### Search over strain along [010] under uniaxial stress for a target minimum direct gap in InBrO (Pmmn)

We want to know the strain along [010] under uniaxial stress at which InBrO (Pmmn) has a minimum direct gap of 1.922 eV, to within 0.007 eV. The runs below were done with LDA in FLEUR. The atomic positions and cell shapes were taken from a prior relaxation with PBE+D3(BJ). Calculations are available only at the following settings: 0, +1.5, +3 and +4.5 %.

The first run, at 0 %, gives 1.935 eV.

With the first run at the edge of the range and its value too high, there is just one direction left. We continue with +3 % and obtain 1.854 eV.

The target is now bracketed by 0 % and +3 %. We continue at +1.5 %, between these two, which gives 1.917 eV.

This meets the target within the tolerance. In total the search took three runs.

Between the runs, the value should pass exactly 1.922 eV at about +1.08 %, judging by interpolation.

All runs mentioned above appear in the table below, listed in the order in which they were made.

```
strain (%),minimum direct gap (eV)
0,1.935
3,1.854
1.5,1.917
```